**Adjustment of biaxial strain in the (100) plane to reach a specified density for BeCl2 (Ibam)**

The biaxial strain in the (100) plane at which the density of BeCl2 (Ibam) reaches 1.91 g/cm³, within 0.01 g/cm³, is determined from MACE-MPA-0+D3(BJ) calculations performed with MACE 0.3.16. The accessible settings were limited to -2, -1, 0, +1 and +2 %, and no intermediate values were considered.

The search is started at 0 %, where 1.96 g/cm³ is obtained. Because stretching a crystal usually lowers its density and the current value was too high, +2 % was chosen for the next run, giving 1.91 g/cm³. The result falls within the tolerance, and the search was terminated at this point.